Sought is the share of Ga replaced by Al at which Ga3InO6 (Cm) has a volume per atom of 11.295 Å³ (within 0.050 Å³). Calculations with PBE in Quantum ESPRESSO are used for this. Only the settings 0, 33.3, 66.7 and 100 % can be used for the runs.

At 33.3 %, a value of 11.452 Å³ is found in the first run. This is too high, and with one run it is not yet known which way to go. A second run is made at 100 %, giving 10.886 Å³.

The linear estimate from the last two runs is about 52 %. At 66.7 %, the closest setting available, 11.281 Å³ is obtained. This result is accepted, as it falls within the tolerance of the target. The search required three runs.